# The electron affinity of films that contain tantalum: a screening

Which of 8 films that contain tantalum has an electron affinity of 3.584 eV, within 0.080 eV? We calculate the electron affinity with HSEsol in VASP, one candidate at a time. PBEsol provides the relaxed crystal structures that these calculations start from.

The following table collects the band gap of the candidates, as earlier calculations give it.

```
candidate      crystal structure                     film  band gap (eV)
ScTaO4(010)                 P2/c                   11.4 Å          5.580
TaInO4(001)                 P2/c                    7.8 Å          4.224
TaAs(100)                 I4_1md                    3.4 Å          0.437
LaTaN2O(110)                Fmmm                   11.2 Å          2.107
TaAlO4(001)                    –   10 Å, O at the surface          4.485
LaTaO4(110)                 C2/m                    7.7 Å          5.710
TaAlSeO3(001)                  –  10 Å, Se at the surface          1.892
TaAlTeO3(001)                  –  10 Å, Te at the surface          0.576
```

Earlier results for films that contain tantalum guide the search. In these crystals, the electron affinity is mostly smaller when the band gap is larger.

We begin with TaAlSeO3(001) and obtain 4.701 eV. This is too high, so the next candidate has a larger band gap: TaAlO4(001), with 4.485 eV. It gives 3.521 eV. With this result, the search has found the crystal it needs.